Among 12 crystals of space group P6_3/mmc that contain oxygen, which one has a refractive index of 2.270, to within 0.030? Candidates are calculated one after the other with PBEsol in Quantum ESPRESSO.

The band gap of each candidate is known from earlier calculations and is listed below.

| candidate | band gap (eV) |
|---|---|
| YCuO2 | 2.7 |
| TiO2 | 3.3 |
| YAgO2 | 2.6 |
| GaCuO2 | 1.0 |
| Sc2SO2 | 1.9 |
| GaInO3 | 1.5 |
| YAlO3 | 3.6 |
| CuScO2 | 2.3 |
| KO | 2.3 |
| AlCuO2 | 2.0 |
| LiAlO2 | 3.9 |
| AgBiO2 | 0.6 |

In earlier results for crystals of space group P6_3/mmc that contain oxygen, those with a larger band gap have mostly shown a lower refractive index. The search makes use of this relation when selecting candidates. Starting with YAlO3, the result obtained is 1.956. Since the result falls short of the target, the next candidate should have a smaller band gap. YCuO2, at 2.7 eV, is selected and yields 2.254. This crystal is therefore the one sought, and the search ends after two runs.